The volume per atom of BaSrCuO3 (Imm2) should come to 15.21 Å³, within 0.02 Å³. The biaxial strain in the (001) plane that achieves this is sought with PBEsol in VASP 6.6.1. At -2.25, -1.5, -0.75 and 0 % a run is possible, and at no other setting.

Starting at -0.75 % yields 15.51 Å³. So far the result is too high, and stretching a crystal usually gives it more volume. That points to -2.25 %, which gives 15.21 Å³. Close enough to 15.21 Å³. The search stops after two runs.